**Tuning the band gap of InSb (wurtzite) through the thickness of a film with (10-10) faces**

At which thickness of a film with (10-10) faces does the band gap of InSb (wurtzite) come to 1.268 eV, within 0.030 eV? Calculations with HSE06+D3(BJ) in VASP 6.6.1 answer this. Before these calculations, the crystal structures had been relaxed with PBEsol. At present, the runs are limited to 4, 8, 12 and 15.9 Å.

A first calculation at 15.9 Å yields 1.034 eV. A first run at the edge of the range gave a value that was too low. Because settings remain on one side only, 12 Å is tried next. It gives 1.200 eV. That step moved in the right direction without reaching the target. A run at 8 Å, further on, gives 1.269 eV. This meets the target: at 8 Å the value is 1.269 eV, close enough to 1.268 eV, after three runs in all.